Calculations with PBEsol in SIESTA 5.4.2 are made, candidate by candidate, to find which of 8 crystals that contain boron reaches a minimum direct gap of 2.0 eV within 0.2 eV. Structural relaxation had been carried out separately, with PBE, prior to these calculations.

Known values of mean atomic mass for all candidates are given in the following table.

| candidate | structure | mean atomic mass (u) |
|---|---|---|
| Ga2B3P2N3 | Cm | 27.6 |
| YInB2N4 | Cm | 35.2 |
| Al2InBN4 | Pm | 29.5 |
| AlB5N6 | R3 | 13.8 |
| BaBPF10 | P-62m | 28.4 |
| CuBS2 | I-42d | 34.6 |
| ScAl2BN4 | Pm | 20.7 |
| NbBO4 | I4_1/amd | 28.0 |

For crystals that contain boron, earlier results indicate that the minimum direct gap is mostly smaller where the mean atomic mass is higher. Candidates are chosen accordingly. For ScAl2BN4, the first candidate, a minimum direct gap of 3.2 eV is obtained. As the last value lies above the target, Ga2B3P2N3, with a higher mean atomic mass of 27.6 u, follows. It yields 1.9 eV. This result is close enough to 2.0 eV, and the crystal is taken as the one sought. In total, two runs were made.